### Matching a target formation energy within crystals of space group Pmm2

Which of 11 crystals of space group Pmm2 has a formation energy of -1.1457 eV/atom, within 0.0300 eV/atom? Formation energy is calculated one candidate at a time with PET-OMat-S+D3(BJ) in UPET 0.3.1.

Mean atomic mass is known for all candidates and listed here:

| candidate | mean atomic mass (u) |
|---|---|
| Al3AsP2 | 36 |
| YAgTeS | 89 |
| Hf2BrN2Cl | 83 |
| Hg8Te7Se | 161 |
| ScAgTeS | 78 |
| Cd4PTe2Br | 102 |
| Cd4Te2SeS | 102 |
| W2TeSe3 | 122 |
| YScAlInN4 | 41 |
| Cd8Te7Se | 117 |
| Cd4Se3S | 90 |

In earlier results for crystals of space group Pmm2, the formation energy is mostly higher when the mean atomic mass is higher. This is used to pick candidates. Beginning with YAgTeS, the result is -1.1156 eV/atom. The result is too high, so ScAgTeS follows, its mean atomic mass lower at 78 u. Result -0.9641 eV/atom. The result for ScAgTeS goes the wrong way. Mean atomic mass does not decide everything. Search goes on. To bring the result down, YScAlInN4 was tried, having a lower mean atomic mass of 41 u. It gives -1.1436 eV/atom. This crystal meets the target of -1.1457 eV/atom within tolerance. Search ends.